Goal: a minimum direct gap of 0.24 eV, with a tolerance of 0.05 eV. Candidates: 11 crystals that contain bismuth. Method: MS2 in GPAW 26.7.0, one crystal per run. Structures come from an earlier relaxation with PBEsol. For all candidates, the mean atomic mass is available beforehand:

```
candidate	mean atomic mass (u)
AlBiO3 (cubic perovskite)	56.8
Al4BiSbP2 (Pmm2)	62.6
K2BiSbS4 (C2/m)	67.1
NaBiTeSe (P3m1)	109.6
ScNiBi (half-Heusler)	104.2
KTi2BiO6 (P4/mmm)	44.0
ScBiO3 (P3m1)	60.4
Li3Bi (Fm-3m)	57.4
TlBiTe2 (R-3m)	167.1
Cs3Bi (Fm-3m)	151.9
Rb3Bi (Fm-3m)	116.3
```

In earlier results on crystals that contain bismuth, mean atomic masses and minimum direct gaps mostly move in opposite directions: a higher mean atomic mass, a smaller minimum direct gap. That guides the choice.

ScNiBi comes first, with a minimum direct gap of 1.12 eV.

Too high. A crystal with a higher mean atomic mass comes next: TlBiTe2, at 167.1 u. It gives 0.21 eV.

Done in two runs: this crystal is the one that was looked for.